For YScAl2N4 (Cmmm), the question is which pressure gives a lattice parameter c of 3.088 Å, to within 0.004 Å. It is answered with PBE calculations in VASP 6.6.1. Runs can be performed only at 0, 4, 8, 12 and 16 GPa.

At 8 GPa, the first result is 3.121 Å.

Because pressure usually shortens the lattice parameters, a value that is too high points towards 12 GPa. That setting yields 3.103 Å.

The straight line through the two most recent runs meets the target at about 15.3 GPa. At 16 GPa, the nearest setting, the result is 3.086 Å.

That meets the target of 3.088 Å within the tolerance, and the search stops after three runs.